Finding a crystal with the right maximum instantaneous d-shell moment among crystals that contain iron

We have 8 crystals that contain iron and want the one whose maximum instantaneous d-shell moment is 2.72 μB, within 0.06 μB. Each candidate gets its own PBEsol+DMFT calculation in w2dynamics 1.1.5 on the bands of Quantum ESPRESSO 7.5, one after another. The starting point is a set of structures relaxed with r2SCAN, a different method from the one behind these results. The calculations assume a paramagnet at 600 K.

Each candidate's maximum lasting d-shell moment is already known from earlier calculations, and the table below lists them:

```
candidate              max. lasting moment of a d shell (μB)
In12FeOs3 (Amm2)                                       0.126
AlFe2Co4Ge (P4/nmm)                                    2.576
Ba2Fe2H2Se2O (I4/mmm)                                  3.816
FeCo2Ge (Heusler)                                      2.572
FeGePb (Ima2)                                          1.785
FeTe (NiAs type)                                       2.127
TaFePb2O6 (P4/mmm)                                     4.656
ZrFe6Ge4 (R-3m)                                        1.607
```

Earlier results for crystals that contain iron show that a larger maximum lasting d-shell moment mostly goes with a larger maximum instantaneous d-shell moment, and we use that to pick the next candidate.

The first calculation is for TaFePb2O6, and the result is 4.69 μB. The value lies above the target. A crystal with a smaller maximum lasting d-shell moment should help, so FeGePb (1.785 μB) is next, giving 2.33 μB. A straight line through the last two results puts the target at a maximum lasting d-shell moment of about 2.259 μB. Among the candidates left, FeTe comes nearest with 2.127 μB, and it gives 2.50 μB. Following a straight line through the last two results lands at a maximum lasting d-shell moment near 2.570 μB. FeCo2Ge, at 2.572 μB, is the nearest remaining match, and it gives 2.76 μB. With 2.76 μB, FeCo2Ge meets the target of 2.72 μB. The search took four runs.